Among 12 crystals of space group Cm, one with a mean nearest-neighbour distance of 1.75 Å (tolerance 0.04 Å) is sought. Each candidate is calculated separately, rev-vdW-DF2 in VASP. Known mean atomic mass of each candidate:

```
candidate   mean atomic mass (u)
Nb2W2Te7S                 123.23
Bi4Te5Se                  155.29
IClF6                      34.54
Sb3AsSeS2                  83.33
WMoTe2S2                   99.85
GaInS2                     62.17
CdSnI3Br                  115.29
GeSn7O8                    64.47
Bi3SbSe4S2                112.87
MoGeSe2S2                  65.11
GaB3P2N2                   24.01
Mo4Se5S3                   72.90
```

The choice of candidates follows a trend seen earlier for crystals of space group Cm. Those with a higher mean atomic mass mostly have a larger mean nearest-neighbour distance.

1. Run 1, Bi4Te5Se: 2.95 Å.
2. The result is too high. Moving to a lower mean atomic mass, IClF6 at 34.54 u gives 1.87 Å.
3. Too high, so a crystal with a lower mean atomic mass is next: GaB3P2N2 (mean atomic mass 24.01 u). It gives 1.76 Å.

The result is close enough to 1.75 Å, and the search ends with this crystal.